# Tuning the mean nearest-neighbour distance of HfVN2 (P-6m2) by biaxial strain in the (0001) plane

Calculations with r2SCAN in VASP 6.6.1 are used to determine the biaxial strain in the (0001) plane at which HfVN2 (P-6m2) has a mean nearest-neighbour distance of 2.1245 Å, within 0.0020 Å. Because the runs were restricted to -1.2, 0, +1.2 and +2.4 %, intermediate settings are not considered here.

The first run, at 0 %, gives 2.1385 Å. Given that stretching a crystal usually moves its atoms apart, and that the present value is too high, the setting -1.2 % follows. Its result is 2.1247 Å. This lies within the tolerance, and the search ends.